Among 11 crystals with the zinc-blende structure, one was sought with a lattice parameter a of 6.3215 Å, within 0.1000 Å. The PBE calculations, run in VASP, took one candidate at a time. Each candidate's mean atomic mass was already available and is listed below.

| candidate | mean atomic mass (u) |
|---|---|
| MnSi | 42 |
| BC | 11 |
| PbAs | 141 |
| GaN | 42 |
| CuSi | 46 |
| WF | 101 |
| BN | 12 |
| InF | 67 |
| GeN | 43 |
| FePb | 132 |
| AlN | 20 |

Previous calculations on crystals with the zinc-blende structure had shown a tendency for the lattice parameter a to be larger when the mean atomic mass was higher. That tendency guided which candidate came next.

First came BN, and its lattice parameter a turned out to be 3.6259 Å. Since the value was below the target, FePb was tried next, with a higher mean atomic mass of 132 u. The result was 6.1723 Å. According to a linear estimate, the target corresponded to a mean atomic mass of about 139 u. The best match left was PbAs, at 141 u, giving 6.6488 Å. Here the trail went cold. The wanted crystal, going by the results and the rule that had shaped the search, needed a mean atomic mass between 132 u and 141 u. Every candidate still waiting to be tried fell outside those bounds. Of all the crystals computed, FePb's value of 6.1723 Å had been the closest.